Calculations with LDA in the unnamed plane-wave code were used to find at which biaxial strain in the (001) plane the band gap of ZrSO (P4/nmm) came to 0.55 eV, within 0.01 eV. Only the settings -1, 0, +1 and +2 % were open to calculation.

The search began at −1 %, where the calculation gave 0.46 eV. The first run, at an extreme setting, had fallen short of the target. With only one direction open, 0 % came next. Its result was 0.55 eV. With this value inside the tolerance, the search was complete after two runs.